### A crystal with a chosen density from among crystals of the CsCl type

Using VASP with r2SCAN, we calculate the density of 12 crystals of the CsCl type, one at a time, until one reaches 8.6 g/cm³ within 0.4 g/cm³. We list the known mean atomic mass for each candidate here.

```
candidate	mean atomic mass (u)
TaMo	138.4
LuCd	143.7
AgW	145.9
PbO	111.6
LiPb	107.1
LiTl	105.7
CaIn	77.4
CsK	86.0
CuSi	45.8
HgTe	164.1
LaCd	125.7
KI	83.0
```

We are guided by a trend from earlier results for crystals of the CsCl type: a higher mean atomic mass mostly comes with a higher density.

HgTe comes first, and its density is 10.0 g/cm³. The value is above the target. The next candidate should have a lower mean atomic mass. AgW has 145.9 u, and it gives 14.8 g/cm³. The result for AgW breaks the rule of thumb, a reminder that the mean atomic mass is not the only factor. The search continues. To bring the value down, the search moves to a lower mean atomic mass and takes KI (83.0 u), which gives 3.5 g/cm³. A linear estimate from the last two points suggests a mean atomic mass near 111.4 u. Of those left, PbO, at 111.6 u, comes closest and yields 11.5 g/cm³. A straight line through the last two results puts the target at a mean atomic mass of about 101.2 u. The closest remaining candidate is LiTl (105.7 u), which gives 8.6 g/cm³. The search ends here, since this crystal is the one that matches 8.6 g/cm³.